# Finding the pressure that brings CdPbS2 (I4/mcm) to a chosen mean nearest-neighbour distance

At which pressure does the mean nearest-neighbour distance of CdPbS2 (I4/mcm) reach 2.7021 Å, within 0.0020 Å? Calculations with r2SCAN in the unnamed plane-wave code answer this. Each candidate setting must come from this list: 0, 1.5, 3, 4.5 and 6 GPa.

The search opens at 4.5 GPa with a result of 2.6898 Å. The value so far is too low. Since pressure usually brings the atoms closer together, the next run moves to 3 GPa, which gives 2.7015 Å. That meets the target of 2.7021 Å within the tolerance, so no further runs are needed.